**Finding the biaxial strain in the (11-20) plane that gives Zn2TeSe (P3m1) a chosen density**

The biaxial strain in the (11-20) plane is varied for Zn2TeSe (P3m1). The aim is a density of 5.370 g/cm³, with a tolerance of 0.007 g/cm³. LAMMPS computes each run with Stillinger-Weber. We can run the calculation at -0.75, 0, +0.75 and +1.5 %, and at no other setting.

At 0 %, the first run yields 5.462 g/cm³. The value so far is too high. We know that stretching a crystal usually lowers its density. The next setting is therefore +1.5 %. It gives 5.365 g/cm³. That lies within the tolerance. The search took two runs.